Question: which of 12 crystals that contain lutetium has a Young's modulus of 201.0 GPa, within 4.0 GPa? The Young's modulus is calculated with SevenNet-l3i5 in SevenNet, one candidate at a time. Table: volume per atom for each candidate, from earlier calculations.

| candidate | volume per atom (Å³) |
|---|---|
| LuAl2 (cubic Laves) | 19.4 |
| CsRbLu2Se4 (P1) | 31.0 |
| LuScSi2O7 (C2) | 12.2 |
| Lu3GaO6 (R3) | 12.7 |
| LuYAl2O6 (P2_1/c) | 12.2 |
| LuYTa2O8 (P2) | 12.6 |
| LuScTi2O7 (C2/c) | 13.9 |
| LuYGe2O7 (C2) | 14.1 |
| Lu3AlO6 (R-3) | 12.5 |
| LuNbGe2O8 (I-4m2) | 12.0 |
| Gd4LuSc3O12 (P-1) | 13.1 |
| LaLuYScO6 (R3) | 16.1 |

Since earlier results for crystals that contain lutetium mostly pair a larger volume per atom with a lower Young's modulus, the search is guided by the volume per atom.

The first candidate is LaLuYScO6. Its Young's modulus comes out as 144.4 GPa. Too low, so next a crystal with a smaller volume per atom: LuNbGe2O8, at 12.0 Å³. It gives 202.7 GPa. This is the crystal sought, and the search stops here after two runs.